The task is to find, among 13 crystals that contain tin, a crystal with a Young's modulus of 165.17 GPa within 10.00 GPa. We calculate one candidate after another with PET-OMat-S+D3(BJ), using UPET. From earlier calculations, I already know the formation energy of every candidate:

```
candidate	formation energy (eV/atom)
GeSnSeS3 (P3m1)	-0.36
Sn3SeS5 (Cm)	-0.51
Sn3Se5S (R3)	-0.41
Ge5SnN8 (R-3m)	-0.07
Cs2SnBr6 (Fm-3m)	-1.56
Mg2SiSnN4 (Aem2)	-0.86
Sn2Se3S (P2_1/m)	-0.42
GeSn5C4 (I-4)	0.68
Sr2CaGa3Sn3H3 (R3)	-0.49
SiGeSn2 (R3m)	0.09
HgSnSe2 (Cm)	-0.25
SiGeSnN4 (Cm)	-0.28
K4SnI6 (Pbam)	-1.48
```

Among crystals that contain tin, a higher formation energy mostly goes with a higher Young's modulus, according to earlier results. This guides which candidate I pick next.

1. We start with GeSnSeS3, whose Young's modulus comes out at 54.77 GPa.
2. The value falls short of the target. We therefore try SiGeSn2, which has a higher formation energy of 0.09 eV/atom, and obtain 79.55 GPa.
3. Since the last value is too low, the next candidate is GeSn5C4, with a higher formation energy of 0.68 eV/atom. We obtain 164.82 GPa.

That is close enough to 165.17 GPa, and the search ends with this crystal.